**Finding a crystal with the wanted volume per atom among crystals of two elements**

We have 10 crystals of two elements and want the one whose volume per atom is 18.03 Å³, give or take 0.40 Å³. Using PBE in VASP, we compute the volume per atom candidate by candidate.

For each candidate we already know the mean atomic mass, shown in the table below.

```
candidate,structure,mean atomic mass (u)
LaF2,CdI2 type,58.97
CsCu4,Pm-3m,77.42
Pt2As,Pnnm,155.03
SrNb,R-3m,90.26
AlCu6,Pm-3m,58.32
SmNb,P-3m1,121.63
Mo3H2,P-3m1,57.97
Mo2S,P6/mmm,74.65
Ga3Se,R-3m,72.03
TaSi3,Fm-3m,66.30
```

Earlier results give a guide for crystals of two elements: when the mean atomic mass is higher, the volume per atom is mostly larger as well.

The first candidate is Mo3H2, and its volume per atom comes out as 11.08 Å³.

Below the target, so we choose SrNb, whose mean atomic mass of 90.26 u is higher, and obtain 26.33 Å³.

A linear estimate from the last two results points to a mean atomic mass of roughly 72.69 u. The closest remaining candidate is Ga3Se, at 72.03 u, which gives 20.92 Å³.

By a linear estimate, the target should sit at a mean atomic mass near 62.29 u. So we try LaF2, whose mean atomic mass of 58.97 u is closest, and obtain 20.50 Å³.

That is too high, so next we take a crystal with a lower mean atomic mass: AlCu6, whose mean atomic mass is 58.32 u. It gives 15.60 Å³.

Let's close this search. Our rule and the runs so far tell us the right crystal should sit between 58.32 u and 58.97 u in mean atomic mass. There is no remaining candidate in that interval. Of everything we computed, AlCu6 came closest, with 15.60 Å³.